A target band gap among crystals of space group Cm

Calculations with PW91 in GPAW 26.7.0 are run on one candidate at a time to find which of 11 crystals of space group Cm has a band gap of 1.654 eV, within 0.070 eV. The calculations start from crystal structures that had previously been relaxed with PBEsol. The known mean atomic masses of the candidates are given in the table that follows.

| candidate | mean atomic mass (u) |
|---|---|
| AlIn3O6 | 46.74 |
| Ga2InSb3 | 103.26 |
| MgSiO3 | 20.08 |
| HfVO4 | 48.90 |
| Hf2Ta3C5 | 95.99 |
| NbAsP | 66.27 |
| Cd3HgTe4 | 131.03 |
| Cd4SeS3 | 78.10 |
| HfTa3NbC5 | 87.43 |
| Al3Ga2InSb6 | 88.81 |
| GaIn4Sb3AsP | 100.02 |

Among crystals of space group Cm, earlier results indicate that a higher mean atomic mass mostly goes with a smaller band gap, so the search was steered by the mean atomic mass of each candidate.

A first calculation, for NbAsP, returns 0.000 eV. To bring the value up, the search turns to MgSiO3, which has a lower mean atomic mass of 20.08 u. Its result is 1.734 eV. Since the value lies above the target, the search moves to a higher mean atomic mass and takes AlIn3O6 (46.74 u), which yields 1.700 eV. With this the search ended, since this crystal meets the target of 1.654 eV, after three runs in total.